For MoSe2 (R3m), we search for the number of layers that gives a minimum direct gap of 1.34 eV within 0.01 eV, calculating each setting with LDA in FLEUR. Keep in mind that the geometries come from a PBE+D3(BJ) relaxation carried out beforehand. Keep in mind that calculations are available only at 1, 2, 3 and 4 layers, so the answer has to be one of these settings.

At 1 layer, the first calculation yields 1.56 eV. Result of the first run, at an extreme setting: too high. Settings on one side are therefore excluded, and 3 layers is run next. It gives 1.41 eV. Since the last step helped but did not reach the target, we push on to 4 layers and get 1.34 eV. The target is met within the tolerance, and the search is complete.